# What share of O replaced by S gives ZnO (rock salt) the wanted lattice parameter a

For ZnO (rock salt) I look for the share of O replaced by S that brings the lattice parameter a to 4.27 Å, give or take 0.04 Å, using PBEsol in Quantum ESPRESSO. The settings available to me are 0, 25, 75 and 100 %, and no others.

Run 1, at 100 %, gives 5.02 Å.

The first run already sat at an end of the available settings and gave a value that is too high. Only one direction is left to try. I took 25 %, which gives 4.49 Å.

Closer, but not there yet. I go on to 0 %, which gives 4.27 Å.

The result matches the target of 4.27 Å closely enough, so I end the search.